This search goes through 14 crystals that contain mercury one at a time, calculating the maximum zone-centre phonon frequency without LO shift with AM05 in SIESTA, until one reaches 363.4 cm⁻¹ within 20.0 cm⁻¹. The table gives the volume per atom of each candidate, taken from earlier calculations.

```
candidate            volume per atom (Å³)
ZnHgSe2 (R3m)                        25.7
Cu2HgGeS4 (I-42m)                    20.0
TiHgN2 (P3m1)                        14.1
Li2HgBi (F-43m)                      22.0
Mg3HgSe2S2 (Cmm2)                    25.4
KHgAs (P6_3mc)                       32.9
NaAgHgTe2 (P-4m2)                    29.4
LaAl3Hg (I4mm)                       21.2
NaLiHgTe2 (P-4m2)                    30.1
MgHg2Te3 (P3m1)                      35.5
Hg3SeS2 (Imm2)                       26.3
Zn2CdHgS4 (Cm)                       22.5
MgHg2O3 (Cmc2_1)                     15.1
NaSc2HgTe4 (P4/mmm)                  27.0
```

Earlier results for crystals that contain mercury suggest that the maximum zone-centre phonon frequency without LO shift is mostly lower where the volume per atom is larger, and the search uses this as a guide.

1. First up is Li2HgBi: its maximum zone-centre phonon frequency without LO shift comes out at 266.7 cm⁻¹.
2. The result is below the target, so we moved to LaAl3Hg, whose volume per atom is smaller at 21.2 Å³. It gives 360.5 cm⁻¹.

This crystal matches the target of 363.4 cm⁻¹, and the search stops.